This search looks for a crystal with a band gap of 0.4 eV, within 0.1 eV, among 13 crystals that contain cadmium. The band gap is calculated with GLLB-SC in GPAW 26.7.0, one candidate at a time. The crystal structures were relaxed beforehand with PBE. The table below gives the known mean atomic mass of each candidate.

```
candidate        structure  mean atomic mass (u)
Cd3Te2Se            P6_3mc                 111.9
CdF2              fluorite                  50.1
Zn2Cd2HgSe3S2           Cm                  85.7
CdPbSe2                R3m                 119.4
CdSnTeSe              Pmm2                 109.4
MgZnCd2Te4              Cm                 103.1
MgZnCdS3              P3m1                  49.7
HgCdTe2                 P2                 142.1
Cd2TeS               P-4m2                  96.1
BaCd2P2              P-3m1                  84.8
Zn2Cd2TeSe3           Pmm2                  90.0
Cd4SeS3              P-43m                  78.1
CdS            zinc blende                  72.2
```

Earlier results for crystals that contain cadmium show that those with a higher mean atomic mass mostly have a smaller band gap. This guides the choice of candidates. The search begins with Zn2Cd2HgSe3S2, which gives a band gap of 1.2 eV. The value is too high. MgZnCd2Te4 is calculated next, because its mean atomic mass of 103.1 u is higher. The result is 1.9 eV. The result for MgZnCd2Te4 moved away from the target, against the rule of thumb. So the mean atomic mass is not all that counts. The search continues. Since the value is too high, the next crystal needs a higher mean atomic mass. HgCdTe2 has a mean atomic mass of 142.1 u. Its calculated value is 0.3 eV. This crystal meets the tolerance. The search among candidates is complete.